Take Ti2Ag (I4/mmm). We change its biaxial strain in the (001) plane until the density is 6.78 g/cm³, within 0.01 g/cm³. The calculations are PBEsol, done in the unnamed code. Nothing between the listed points is computed. The available settings are -1.5, 0, +1.5 and +3 %.

We start at -1.5 %. The result is 6.84 g/cm³. The value came out too high. What we know is that stretching a crystal usually lowers its density. So +1.5 % is the sensible next step. It gives 6.74 g/cm³. A linear estimate from the last two points puts the target near +0.3 %. We run at 0 %, the closest available setting. That gives 6.79 g/cm³. This is close enough to 6.78 g/cm³. We are done, after three runs.